Among 11 crystals of space group P-62m, a crystal with a band gap of 3.483 eV (tolerance 0.200 eV) is sought. Candidates are calculated one after the other with HSE06 using VASP 6.6.1. The crystal structures were relaxed beforehand with r2SCAN. The mean atomic mass of each candidate is already known and is listed below.

| candidate | mean atomic mass (u) |
|---|---|
| KS | 36 |
| Y3TiO6 | 41 |
| Mg4AsCl5 | 35 |
| CaAgP | 60 |
| Ba2H3NO6 | 32 |
| Ca2H3NO6 | 16 |
| Y3VO6 | 41 |
| Cu2Ge | 67 |
| Mg6Se5S | 48 |
| Mg6SeS5 | 32 |
| Sr2H3NO6 | 24 |

For crystals of space group P-62m, a smaller band gap has mostly been found together with a higher mean atomic mass in earlier results, and candidates are chosen on this basis. A first calculation is made for Ca2H3NO6, giving 4.694 eV. Since the result is too high, a higher mean atomic mass is required. The candidate Sr2H3NO6 (24 u) gives 4.714 eV. With Sr2H3NO6, the distance to the target increases, so the mean atomic mass cannot be the only relevant quantity. The search is carried on. As the value lies above the target, Mg4AsCl5 is selected, having a higher mean atomic mass of 35 u. It gives 3.607 eV. The search is ended here, since this crystal is the one sought. It was found after three runs.